The task is to find which of 9 films with (110) faces has an ionisation energy of 8.73 eV, within 0.09 eV. The ionisation energy is calculated one candidate at a time with r2SCAN in VASP 6.6.1. Before these calculations, the structures were relaxed with PBEsol, which is a different method from the one used for the values here. Previous calculations provide the band gap of all candidates, as follows:

```
candidate	crystal structure	film	band gap (eV)
ZnO(110)	rock salt	9.1 Å	0.5
ZrSiSO3(110)	–	9 Å, S at the surface	2.5
NaBr(110)	rock salt	12.5 Å	4.5
Cd2As2O7(110)	–	11 Å, O at the surface	2.6
BaAlAgH6(110)	F-43m	10.8 Å	1.0
BP(110)	zinc blende	9.6 Å	0.8
MgGeAs2(110)	I-42d	6.3 Å	0.6
SiO2(110)	C222_1	4.3 Å	6.3
GaP(110)	zinc blende	11.5 Å	1.4
```

The choice is guided by earlier results for films with (110) faces: in those, a larger band gap mostly came with a higher ionisation energy.

Starting with MgGeAs2(110), the calculated ionisation energy is 5.33 eV. That is too low, so the next candidate should have a larger band gap: SiO2(110), with a band gap of 6.3 eV. It gives 8.79 eV. This crystal is the answer, since its result is within the tolerance of the target.